Band gap across crystals of space group P2_1/m that contain oxygen: locating a match

The search covers 10 crystals of space group P2_1/m that contain oxygen. Goal: a band gap of 3.986 eV, within 0.200 eV. Each candidate is run separately with PBE in CP2K.

For each candidate, earlier calculations have already given the formation energy:

| candidate | formation energy (eV/atom) |
|---|---|
| NaBiO2 | −1.2048 |
| Li2TaNbGe2O10 | −2.2477 |
| LaLuO3 | −3.3713 |
| HfNbO4 | −2.9644 |
| ZrSiO4 | −2.8975 |
| YHO2 | −2.6617 |
| BSbO3 | −1.6064 |
| LaBO3 | −3.0227 |
| InAg2AuO2 | −0.1687 |
| MgZn2O3 | −1.7166 |

Among crystals of space group P2_1/m that contain oxygen, those with a higher formation energy mostly have a smaller band gap, according to earlier results. The choice follows that.

HfNbO4 comes first, with a band gap of 0.000 eV.

The last result is below the target, so the search moves to a lower formation energy. LaLuO3, with −3.3713 eV/atom, gives 3.857 eV.

That matches 3.986 eV within the tolerance, so this is the crystal.